### Ta2O5 (Pmm2): setting the band gap by biaxial strain in the (001) plane

This brief seeks the biaxial strain in the (001) plane that brings the band gap of Ta2O5 (Pmm2) to 4.46 eV within 0.01 eV, using PBE0@PBE in GPAW. Each structure had first been relaxed with PBEsol. Calculations are restricted to 0, +1.2, +2.4 and +3.6 %, with no values in between.

The search starts at 0 %, which gives 4.54 eV.

Too high at the first, end-of-range setting. That leaves settings on one side only. The next, +2.4 %, gives 4.36 eV.

A linear estimate from the last two runs puts the target near +1.1 %. The closest setting available, +1.2 %, gives 4.45 eV.

That is close enough to 4.46 eV, and the search finishes here.

Table of runs, in order of execution:

```
strain (%)  band gap (eV)
0                    4.54
2.4                  4.36
1.2                  4.45
```